For Mn2Ga5 (P4/mbm), the maximum atomic spin moment is to be brought to 2.02 μB, within 0.01 μB, by choosing the pressure. Calculations with PBEsol in VASP at different settings settle the question. Calculations are available only at 0, 3, 6 and 12 GPa, so the answer has to be chosen from among these settings.

Starting at 3 GPa, the result is 2.08 μB.

This is too high, and with a single run it is not clear which way to go, so a second run is made at 6 GPa. It gives 2.02 μB. With this result inside the tolerance, the search is finished.